At which biaxial strain in the (0001) plane does the in-plane stress of CaMg2Sb2 (P-3m1) reach -0.743 GPa, within 0.100 GPa? Calculations with PBEsol in VASP 6.6.1 answer this. The possible settings are -1.5, -0.75, +0.75 and +1.5 %, and no others.

At +1.5 %, the starting value is 1.371 GPa.

+0.75 % is run next, because the value is too high and more stretching needs more tensile stress. It gives 0.706 GPa.

A linear estimate from the last two runs puts the target at about -0.88 %, so we run the closest setting, -0.75 %, and get -0.748 GPa.

The result is within tolerance, which ends the search after three runs.